**A search among crystals that contain cadmium for a chosen band gap**

I sought, among 11 crystals that contain cadmium, a crystal with a band gap of 0.623 eV within 0.030 eV. The band gap was computed with PBE in GPAW 26.7.0, one candidate at a time. I begin with the formation energy of the candidates, known from earlier calculations and given in the table below.

| candidate | structure | formation energy (eV/atom) |
|---|---|---|
| YCd2 | P6/mmm | -0.359 |
| Zn2CdSnO4 | P1 | -1.152 |
| CdHgS2 | Pmn2_1 | -0.421 |
| CdPtS2 | P4/mmm | -0.162 |
| MgZn2CdO4 | P-42m | -1.587 |
| CdHg4Te4S | Imm2 | -0.253 |
| CdSi2GeO7 | C2 | -2.043 |
| Mg3Cd | P6_3/mmc | -0.082 |
| Mg3Cd3Sn2O8 | Pmm2 | -1.474 |
| CdSnO2 | I4mm | -1.180 |
| ZnCd2Te3 | Cm | -0.450 |

To choose among the candidates, I rely on a trend seen in earlier results for crystals that contain cadmium: where the formation energy is higher, the band gap is mostly smaller.

A first calculation, for CdHgS2, gives 0.288 eV. The result is below the target. Moving to a lower formation energy, I took Zn2CdSnO4, at -1.152 eV/atom, which gives 0.441 eV. A linear estimate from the last two results places the target near a formation energy of -2.022 eV/atom. The closest remaining candidate is CdSi2GeO7 (-2.043 eV/atom), which gives 2.841 eV. A straight line through the last two results puts the target at a formation energy of about -1.220 eV/atom. Of the remaining candidates, CdSnO2 comes nearest, at -1.180 eV/atom, and it gives 0.639 eV. With this, I have found the crystal sought. The search took four runs.